## Looking among crystals of two elements for a given mean nearest-neighbour distance

I look among 9 crystals of two elements for one with a mean nearest-neighbour distance of 2.39 Å, to within 0.02 Å. Each candidate is calculated in turn with PET-OMat-S in UPET 0.3.1. The mean atomic mass of each candidate, known before the search:

```
candidate           mean atomic mass (u)
TiIn (WC type)                      81.3
LiN3 (C2/m)                         12.2
MgAg3 (Cu3Au type)                  87.0
Si13Ge3 (Pm)                        36.4
InCl3 (R-3c)                        55.3
Si7Sn (C2/m)                        39.4
In4Cu3 (I4/mmm)                     92.8
AgTe (zinc blende)                 117.7
Mn5Si3 (P6_3/mcm)                   44.9
```

I go by a trend from earlier results for crystals of two elements: the ones with a higher mean atomic mass mostly also have a larger mean nearest-neighbour distance.

1. The first crystal I calculate is AgTe, with a mean nearest-neighbour distance of 2.74 Å.
2. That is above the target. I move to a lower mean atomic mass and take In4Cu3 (92.8 u), which gives 2.79 Å.
3. Against the rule of thumb, In4Cu3 takes me further from the target. The mean atomic mass alone does not decide it, and I go on. Since the value is too high, I pick TiIn, whose mean atomic mass is lower at 81.3 u. Result: 3.01 Å.
4. For TiIn the value went the wrong way despite its mean atomic mass, so the rule of thumb does not hold every time. The search continues. Since the value is too high, I pick Si13Ge3, whose mean atomic mass is lower at 36.4 u. Result: 2.37 Å.

That is the one. I stop here.